The search seeks, among 13 crystals of four elements, one with a bulk modulus of 153.1 GPa to within 5.0 GPa, calculating each candidate in turn with PET-MAD-S 1.6 in UPET 0.3.1. The table lists the mean nearest-neighbour distance of each candidate as obtained in earlier calculations.

```
candidate    structure  mean nearest-neighbour distance (Å)
TiTaSi2Ge2        F222                                2.570
B4Sb2AsP          P3m1                                2.104
MgZnSeS           P3m1                                2.434
Cs2NaAlCl6       Fm-3m                                2.652
Al3GaPN3            P1                                1.962
LuAuPF             R3m                                2.363
AlGa2In2As5        R3m                                2.501
Al8Sb3As2P3       P3m1                                2.467
TiTa2NbAl12       Pmmm                                2.707
AlPbS2F         P4/mmm                                2.331
CsKPb2Br6         Amm2                                3.114
NaSr2SiI          P4mm                                3.042
Al5Ga3As4P4         Cm                                2.365
```

Candidates are selected according to a trend among crystals of four elements: earlier results show that a larger mean nearest-neighbour distance mostly goes with a lower bulk modulus.

Starting with MgZnSeS, the result is 59.5 GPa. To raise the result, Al3GaPN3, with a smaller mean nearest-neighbour distance of 1.962 Å, is calculated next: 158.1 GPa. This meets the target of 153.1 GPa within the tolerance, so the crystal is the one looked for.